Selecting among crystals that contain nitrogen by minimum direct gap

Goal: a minimum direct gap of 3.2 eV, within 0.2 eV, among 15 crystals that contain nitrogen. Candidates are calculated singly with GLLB-SC in GPAW 26.7.0. Before these calculations, all structures were relaxed with a different method, LDA.

Each candidate comes with its mean atomic mass, which is already known:

| candidate | structure | mean atomic mass (u) |
|---|---|---|
| ZrSi5N8 | I-4 | 24.6 |
| In5BN6 | P31m | 55.7 |
| Si3N4 | P6_3/m | 20.0 |
| ScAl5N6 | R3 | 22.0 |
| Si5GeN8 | I-4 | 23.2 |
| LiSi2N3 | Cmc2_1 | 17.5 |
| GaAlN2 | Pmc2_1 | 31.2 |
| Sc3GaIn2N6 | C2/m | 43.2 |
| Ge2SiN4 | P2_1/m | 32.8 |
| MgSiN2 | Pna2_1 | 20.1 |
| GaN | zinc blende | 41.9 |
| K2Zn3TeN2 | P6/mmm | 53.7 |
| Ge2SiN4 | Pm | 32.8 |
| SiGeN2O | Cm | 28.9 |
| SrHfN2 | R-3m | 73.5 |

Earlier results for crystals that contain nitrogen show that those with a higher mean atomic mass mostly have a smaller minimum direct gap. This guides the choice of the next candidate.

First comes GaAlN2, whose minimum direct gap is 5.0 eV.

The value exceeds the target. A crystal with a higher mean atomic mass is next, Sc3GaIn2N6 with 43.2 u, and it gives 1.7 eV.

From a straight line through the two latest results, the target lies at a mean atomic mass of roughly 37.7 u. We take GaN, with 41.9 u, and obtain 3.2 eV.

This is the crystal sought. It was found after three runs.